Determination of the strain along [100] under uniaxial stress that yields a target volume per atom in SnPb5Se3S3 (Cm)

The question addressed here is at which strain along [100] under uniaxial stress the volume per atom of SnPb5Se3S3 (Cm) reaches 25.89 Å³, within 0.02 Å³. It is answered by LDA calculations in VASP 6.6.1. Calculations can be carried out only at -4.5, -3, -1.5 and 0 %.

The search begins at 0 %, where the value is 26.01 Å³.
The current value is too high. It is known that stretching a crystal usually gives it more volume. The search therefore moves to -3 %, which yields 25.75 Å³.
The straight line through the two most recent results meets the target at roughly -1.4 %. At -1.5 %, the nearest setting that can be used, the calculation gives 25.88 Å³.
This value meets the target of 25.89 Å³ within the tolerance, and no further run is needed.